We look for the biaxial strain in the (001) plane at which Ge3Sn5 (P-43m) has a density of 5.581 g/cm³. A deviation of up to 0.009 g/cm³ is accepted. Each run is a MACE-MPA-0 calculation with MACE. Runs can be done at -2.4, -1.2, 0, +1.2 and +2.4 % and nowhere else. Any answer has to come from one of these settings.

Run 1 is at +1.2 % and gives 5.489 g/cm³. The last result is too low. The relevant physics is that stretching a crystal usually lowers its density. 0 % lies on the side this suggests. Its result is 5.535 g/cm³.

Drawing a straight line through the last two results gives about −1.2 %. The next run is at −1.2 %, the nearest option. The result is 5.581 g/cm³. At −1.2 %, the result of 5.581 g/cm³ is close enough to 5.581 g/cm³. We stop here after three runs.